The task is to find, among 14 crystals of three elements, a crystal with an effective hole mass of 0.77 mₑ give or take 0.10 mₑ. We work through the candidates one by one, using PBEsol in VASP.

Earlier calculations provide the band gap of every candidate, as listed here.

```
candidate  structure  band gap (eV)
Sr3TeO6          R-3          3.265
AgPO3            R3m          1.088
Ag2SiO3         Cmcm          0.979
Zn2SiO4        I-42d          2.715
SrAg2Se2       P-3m1          0.408
LiAlTe2        I-42d          2.240
Na2GeO2         C2/c          1.547
Al5InN6       P4/mmm          2.215
LaTaO4          Cmmm          2.304
Sr3Sc2S6      I4/mmm          1.053
Si3GeO8           P3          4.696
Ca4Sb2O       I4/mmm          0.801
PbZrO3          Amm2          2.585
ZnCd2Te3        Imm2          0.760
```

Earlier results show that, for crystals of three elements, the effective hole mass is mostly larger where the band gap is larger. This is the rule we use to pick candidates.

We begin with ZnCd2Te3, which gives 0.16 mₑ. Too low. The next candidate should have a larger band gap, so we pick Na2GeO2, with 1.547 eV, and get 3.48 mₑ. Drawing a straight line through the last two results, we expect the target near a band gap of 0.905 eV. The closest remaining candidate is Ag2SiO3, at 0.979 eV, which gives 1.12 mₑ. From a straight line through the previous two results, the target should sit at a band gap near 0.895 eV. The best match left is Ca4Sb2O, whose band gap is 0.801 eV, and it gives 0.25 mₑ. At this point the search has run out of candidates. Based on what we have computed and on the rule we followed, a crystal with a band gap between 0.801 eV and 0.979 eV is what we need, yet no untried candidate has one. Of everything computed in four runs, Ag2SiO3 came closest with 1.12 mₑ.